Minimum optical phonon frequency of AlGa2As3 (Imm2) as a function of biaxial strain in the (001) plane

The minimum optical phonon frequency of AlGa2As3 (Imm2) depends on the biaxial strain in the (001) plane. The setting at which it reaches 75.66 cm⁻¹, within 0.50 cm⁻¹, is located here by calculations with SevenNet-l3i5 in SevenNet. The available settings are restricted to -2, -1, 0, +1 and +2 %, and no intermediate values can be computed.

A first calculation at 0 % yields 80.70 cm⁻¹. Being too high, this value calls for a second run, since the direction of change cannot be inferred from one result. At +2 % the value is 85.41 cm⁻¹. A linear estimate from the last two results places the target near -2.1 %. The run is therefore made at -2 %, the closest setting available, and yields 75.95 cm⁻¹. The deviation from the target is within the tolerance, and the search ends here.